# Searching crystals of space group Ima2 for a target bulk modulus

Which of these 11 crystals of space group Ima2 has a bulk modulus of 45.4 GPa, within 6.0 GPa? We find out by running PET-OMAD-S in UPET on one candidate at a time. From earlier calculations we already have the volume per atom of each candidate, and we put them in a table.

```
candidate,volume per atom (Å³)
MoSiC2,11.52
GaInSb2,31.55
HfWSi,16.02
HfMoSi,16.06
HfTaSi,16.90
HfSnN2,16.61
GaAlSb2,28.83
ZrWGe,17.01
In2AsP,26.78
ZrSnN2,16.96
TiSiC2,11.65
```

Here the volume per atom helps us. For crystals of space group Ima2, earlier results show that a larger volume per atom mostly means a lower bulk modulus, so we pick candidates accordingly. Our first calculation, for HfTaSi, gives a bulk modulus of 160.7 GPa. That is too high, so we pick a crystal with a larger volume per atom: GaAlSb2, at 28.83 Å³, which gives 48.0 GPa. This crystal meets 45.4 GPa, and we need to look no further.